## Screening films that contain mercury for a specified minimum direct gap

A crystal with a minimum direct gap of 0.27 eV, within 0.03 eV, was sought among 9 films that contain mercury. The minimum direct gap was calculated for one candidate after another with PBEsol in Quantum ESPRESSO 7.5. Listed below is the mean nearest-neighbour distance of each candidate, taken from earlier calculations.

\begin{tabular}{lrrr}
\hline
candidate & crystal structure & film & mean nearest-neighbour distance (Å) \\
\hline
HgCdSe2(11-20) & P3m1 & 8.7 Å & 2.592 \\
HgTe(110) & zinc blende & 13.8 Å & 2.772 \\
Hg3Te2Se(11-20) & P3m1 & 6.8 Å & 2.700 \\
Cd3Hg2Te5(100) & I-4m2 & 4.6 Å & 2.748 \\
Hg2AsI(11-20) & R3m & 6.8 Å & 2.585 \\
CdHgSeS(11-20) & R3m & 6.4 Å & 2.515 \\
Cd3HgTe3Se(11-20) & R3m & 11.3 Å & 2.720 \\
CdHg4Te5(11-20) & R3m & 9.2 Å & 2.768 \\
Hg3Te2S(11-20) & P3m1 & 4.5 Å & 2.614 \\
\hline
\end{tabular}

The candidates were chosen with the help of earlier results for films that contain mercury, in which a larger mean nearest-neighbour distance mostly goes together with a smaller minimum direct gap.

The first calculation was done for HgCdSe2(11-20) and gave a minimum direct gap of 1.07 eV.

The result exceeded the target, and CdHg4Te5(11-20), whose mean nearest-neighbour distance was 2.768 Å, was chosen for its larger mean nearest-neighbour distance. It gave 0.72 eV.

Too high a result was obtained, and the next candidate, HgTe(110), was picked for its larger mean nearest-neighbour distance of 2.772 Å. Its result is 0.27 eV.

After three runs, HgTe(110) was found to meet the target, with 0.27 eV.